**Control of the mean nearest-neighbour distance of CeZr (R-3m) through the biaxial strain in the (0001) plane**

This section determines the biaxial strain in the (0001) plane at which CeZr (R-3m) has a mean nearest-neighbour distance of 3.2347 Å, to within 0.0020 Å, using PBEsol calculations in VASP. Only a fixed set of settings could be run, namely 0, +0.5, +1 and +1.5 %.

The starting point was 0 %, where the value came out as 3.2025 Å. The last result was too low, and because stretching a crystal usually moves its atoms apart, the following run used +1 %. It returned 3.2346 Å. This falls within the tolerance, and the search was complete.